Among 8 sheets that contain antimony, one with an effective electron mass of 0.31 mₑ, within 0.01 mₑ, is wanted. Calculations with LDA in CP2K 2026.2 treat one candidate at a time.

For each candidate, the band gap is already known from previous calculations. The table below shows these values.

```
candidate            form  band gap (eV)
InSbSe3          2 layers           0.38
SbI3             2 layers           2.01
BiSbTe2Se        2 layers           0.42
GaSbSe3      single layer           0.36
Sn2BiSb3Te8  single layer           0.64
BiSbTe3          3 layers           0.31
Bi2Sb2Te5S       2 layers           0.40
Ge3Sb2O9         2 layers           3.46
```

For sheets that contain antimony, previous results link the two properties. A larger band gap usually comes with a larger effective electron mass. This guides the choice.

The first candidate is InSbSe3. Its effective electron mass comes out as 0.16 mₑ.

The next candidate, Sn2BiSb3Te8, has a larger band gap of 0.64 eV, since the last result was too low. It gives 0.10 mₑ.

The result for Sn2BiSb3Te8 moved away from the target, against the rule of thumb. The band gap is evidently not all that counts. The search continues. Since the value is too low, the next candidate should have a larger band gap. For SbI3 (2.01 eV), the result is 0.32 mₑ.

The tolerance is satisfied. The search ends with this crystal.